Band gap of B3AsP2 (Pmm2) as a function of pressure

Calculations with SCAN0 in VASP are used to find the pressure at which B3AsP2 (Pmm2) has a band gap of 2.646 eV, within 0.005 eV. Structural relaxation had been carried out separately, with PBEsol, prior to these calculations. Runs are possible only at the following settings: 0, 4, 8 and 16 GPa.

The first run, at 0 GPa, gives 2.673 eV.
8 GPa was chosen next and gave 2.618 eV. It was selected because the first run, made at an extreme setting, gave a value that was too high, which leaves only the settings on one side.
The last two runs, joined by a straight line, point to about 3.9 GPa. The nearest setting that can be used is 4 GPa, where 2.645 eV is found.
The result is close enough to 2.646 eV, so the search is ended. In total, three runs were made.